Which of 14 crystals that contain gallium has an effective electron mass of 0.264 mₑ, within 0.010 mₑ? We calculate the effective electron mass one candidate at a time with LDA in VASP.

For each candidate, the band gap is known from earlier calculations and appears below.

```
candidate            band gap (eV)
Ga4Sb2AsP (I-4)               0.56
Al3Ga2Sb5 (R3m)               0.56
GaB2PN2 (P3m1)                0.56
Al3Ga5N8 (Pmm2)               2.23
ScGa2InO6 (P-6m2)             1.92
ScAl6Ga3In2P12 (P1)           1.44
ScGa5N6 (P3m1)                2.23
YGaN2 (P3m1)                  1.04
GaCuO2 (P6_3/mmc)             1.19
YGa5N6 (P3m1)                 1.79
LuGaIn2O6 (R3)                2.32
AlGa2In3P6 (Cm)               1.04
Ga4InN5 (R3m)                 0.77
AlGaIn2S6 (P-6m2)             0.38
```

Earlier results give us a hint for crystals that contain gallium. Those whose band gap is larger mostly have an effective electron mass that is larger, so we pick candidates with that in mind. For Ga4Sb2AsP, the first candidate, we obtain 0.036 mₑ. We need to go up, so we try a larger band gap: YGa5N6 at 1.79 eV, which gives 0.195 mₑ. A straight line through the last two results puts the target at a band gap of about 2.32 eV. Of the crystals left, LuGaIn2O6 comes nearest, at 2.32 eV, and gives 0.257 mₑ. That matches the target of 0.264 mₑ, so this is the crystal we were looking for, found after three runs.